Which of 10 films with (111) faces has a surface energy of 0.57 J/m², within 0.03 J/m²? We calculate the surface energy for one candidate at a time, using SevenNet-0 in SevenNet.

The following table gives the mean nearest-neighbour distance of every candidate, taken from earlier calculations.

```
candidate   crystal structure    film  mean nearest-neighbour distance (Å)
PbF2(111)            fluorite   3.5 Å                                 2.58
Mg2Sn(111)       antifluorite  11.8 Å                                 2.90
La3In(111)         Cu3Au type  11.7 Å                                 3.47
CeO2(111)            fluorite   6.3 Å                                 2.31
Cu3Au(111)         Cu3Au type   8.6 Å                                 2.62
Al(111)                   fcc  20.9 Å                                 2.84
SrBi3(111)         Cu3Au type  14.4 Å                                 3.40
Mg3Pd(111)         Cu3Au type   9.6 Å                                 2.83
CoSi2(111)           fluorite  15.4 Å                                 2.30
Co3W(111)          Cu3Au type   6.2 Å                                 2.49
```

Among films with (111) faces, a larger mean nearest-neighbour distance mostly goes with a lower surface energy. This is known from earlier results. It guided my choice.

First we calculate CeO2(111). It gives 0.65 J/m². This is too high. So we pick a crystal with a larger mean nearest-neighbour distance: Co3W(111), with 2.49 Å. It gives 2.81 J/m². Co3W(111) did not behave as expected. Its result is further from the target. This shows that mean nearest-neighbour distance is not the only factor. We keep searching. Since the result is too high, we look for a larger mean nearest-neighbour distance. SrBi3(111) has 3.40 Å. Its result is 0.21 J/m². That value is too low. We move to a smaller mean nearest-neighbour distance and take Al(111), whose mean nearest-neighbour distance is 2.84 Å. The result is 0.59 J/m². This is within the tolerance of the target. So this is the crystal we were looking for.